The search covers 11 crystals of four elements, with a target shear modulus of 65.83 GPa and a tolerance of 2.00 GPa. The shear modulus of one candidate at a time is calculated with SevenNet-0 in SevenNet 0.13.0. Values of formation energy for all candidates are available from previous calculations:

```
candidate           formation energy (eV/atom)
YFeNi2Pt2 (Amm2)                        -0.493
La3Y3Nb2O14 (Pm)                        -3.328
Ba2TaSnO6 (Fm-3m)                       -2.598
AlGa2AsP2 (P3m1)                        -0.476
LaNiHgSi (Cmmm)                         -0.512
LaYGa2O6 (P-3m1)                        -2.682
Hf3Co2RuB3 (Amm2)                       -0.703
AlGaBAs3 (P3m1)                         -0.115
FePdSn2Pb2 (C2)                         -0.038
Sr2NbSnO6 (P4/mmm)                      -2.501
TaWMoN3 (P3m1)                          -0.540
```

In earlier results for crystals of four elements, the shear modulus is mostly lower when the formation energy is higher. This relation is used to select the next candidate. First, AlGaBAs3 is calculated. Its shear modulus is 32.49 GPa. Since the value falls short of the target, a crystal with a lower formation energy is chosen next. This is Sr2NbSnO6, at -2.501 eV/atom, which gives 69.87 GPa. With the result too high, the search turns to a higher formation energy. Hf3Co2RuB3, with -0.703 eV/atom, gives 66.09 GPa. This matches the target within the tolerance, so this crystal is the one sought.